Adjusting pressure to bring Cs2SiF6 (Fm-3m) to a target band gap

Question: at which pressure does the band gap of Cs2SiF6 (Fm-3m) reach 10.5 eV, within 0.1 eV? I answer it with HSE06@PBE calculations in GPAW. Structure relaxation was done earlier, with PBEsol. The settings available to me are 0, 2.5, 5 and 10 GPa, and no others.

First run at 0 GPa: 9.5 eV. The first run already sat at an end of the available settings and gave a value that is too low. Only one direction is left to try. I took 5 GPa, which gives 10.2 eV. The value moved toward the target without reaching it, so I continue to 10 GPa and get 10.5 eV. That is inside the tolerance, and I need no further runs.